Which of 13 lanthanum-doped crystals has a change in volume per atom of 2.86 %, within 0.20 %? The change in volume per atom is calculated with SevenNet-l3i5 in SevenNet, one candidate at a time. The table below lists the distance to the site's neighbours of every candidate, taken from earlier calculations.

<table>
<tr><th>candidate</th><th>crystal structure</th><th>defect</th><th>mean distance to neighbours (Å)</th></tr>
<tr><td>WO3</td><td>P4/nmm</td><td>La-doped, cell of 32 atoms</td><td>2.33</td></tr>
<tr><td>Lu2Al8Co</td><td>P4/mmm</td><td>La-doped, cell of 33 atoms</td><td>3.05</td></tr>
<tr><td>HfSiC2</td><td>P3m1</td><td>La-doped, cell of 48 atoms</td><td>2.39</td></tr>
<tr><td>Y2O3</td><td>R-3c</td><td>La-doped, cell of 30 atoms</td><td>2.44</td></tr>
<tr><td>BaTiO3</td><td>R3m</td><td>La-doped, −1% biaxial strain in the (0001) plane, cell of 35 atoms</td><td>2.79</td></tr>
<tr><td>BaMg2Zn2Si3</td><td>P-4m2</td><td>La-doped, cell of 32 atoms</td><td>3.40</td></tr>
<tr><td>BaAlBO3F2</td><td>P-62c</td><td>La-doped, cell of 48 atoms</td><td>2.79</td></tr>
<tr><td>BaRh2</td><td>cubic Laves</td><td>La-doped, cell of 24 atoms</td><td>3.27</td></tr>
<tr><td>Ca2Ge</td><td>I4/mmm</td><td>La-doped, +1.5% biaxial strain in the (001) plane, cell of 24 atoms</td><td>3.13</td></tr>
<tr><td>GdO</td><td>zinc blende</td><td>La-doped, cell of 32 atoms</td><td>2.78</td></tr>
<tr><td>ZrHfO4</td><td>Cmmm</td><td>La-doped, cell of 24 atoms</td><td>2.35</td></tr>
<tr><td>SrClF</td><td>P4/nmm</td><td>La-doped, cell of 24 atoms</td><td>2.44</td></tr>
<tr><td>CaH2CClO3</td><td>C2/m</td><td>La-doped, cell of 32 atoms</td><td>2.56</td></tr>
</table>

Earlier results show a trend for lanthanum-doped crystals. Those whose distance to the site's neighbours is larger mostly have a smaller change in volume per atom, and this guides the selection.

For La-doped HfSiC2, the first candidate, the change in volume per atom comes out at 1.83 %.

Too low. Next is La-doped WO3, whose distance to the site's neighbours is smaller at 2.33 Å. Result: 2.75 %.

With this result the crystal in question is found, after two runs.